**Search among crystals of space group P6/mmm for a target formation energy**

The task is to find which of 9 crystals of space group P6/mmm has a formation energy of −0.20 eV/atom, within 0.04 eV/atom. The formation energy is calculated for one candidate at a time, with LDA in Quantum ESPRESSO. The table shows the volume per atom for each candidate. These values were obtained in earlier calculations.

| candidate | volume per atom (Å³) |
|---|---|
| FeSn | 16.441 |
| RbC8 | 12.753 |
| ZrB2 | 9.896 |
| K2Zn3TeN2 | 23.699 |
| FePb | 18.240 |
| BaSi2 | 23.658 |
| FeSi | 12.290 |
| TiB2 | 8.192 |
| ZrCo6Si6 | 11.432 |

The choice of candidates is guided by earlier results. For crystals of space group P6/mmm, those with a larger volume per atom mostly have a higher formation energy. The search starts with RbC8. The result is −0.06 eV/atom. Too high a value calls for a smaller volume per atom. The next candidate is ZrCo6Si6, at 11.432 Å³. The result is −0.70 eV/atom. A linear estimate from the last two results gives a volume per atom of about 12.464 Å³. The closest remaining candidate is FeSi, with 12.290 Å³. Its result is −0.45 eV/atom. This search found no crystal that meets the target of −0.20 eV/atom. After three runs, the expected volume per atom lies between 12.290 Å³ and 12.753 Å³. None of the candidates not yet tried has a value there. The closest result came from RbC8, at −0.06 eV/atom.